Adjusting pressure to reach a set volume per atom for Pb6Se5S (C2/m)

This report covers a search for the pressure that gives Pb6Se5S (C2/m) a volume per atom of 29.0 Å³ within 0.1 Å³, based on SevenNet-l3i5 calculations in SevenNet 0.13.0. Only 0, 1, 2 and 4 GPa are available as settings for the runs.

Run 1 at 0 GPa: 29.6 Å³. The result so far is too high, and pressure lowers the volume per atom. On that basis the search continues with 2 GPa, which returns 28.4 Å³. Fitting a straight line to the last two results puts the target near 1.0 GPa. A run at 1 GPa, the nearest available setting, yields 29.0 Å³. This is within tolerance of the target, and the search ends.

The table below lists all runs described above, in the order in which they were made.

| pressure (GPa) | volume per atom (Å³) |
|---|---|
| 0 | 29.6 |
| 2 | 28.4 |
| 1 | 29.0 |